# Finding the biaxial strain in the (0001) plane that gives a target in-plane stress for Mn3Ni3AsP2 (P-6)

For Mn3Ni3AsP2 (P-6), I searched for the biaxial strain in the (0001) plane that gives an in-plane stress of 3.2 GPa within 0.7 GPa, using PBEsol in Quantum ESPRESSO. The setting can only take the values -2.4, -1.2, +1.2 and +2.4 %.

The initial calculation at -2.4 % gives -8.0 GPa. The value so far is too low. Since more stretching needs more tensile stress, the next setting to try is +1.2 %, which gives 3.3 GPa. This meets the target within the tolerance. Total: two runs. For exactly 3.2 GPa, interpolation between the runs gives about +1.17 %.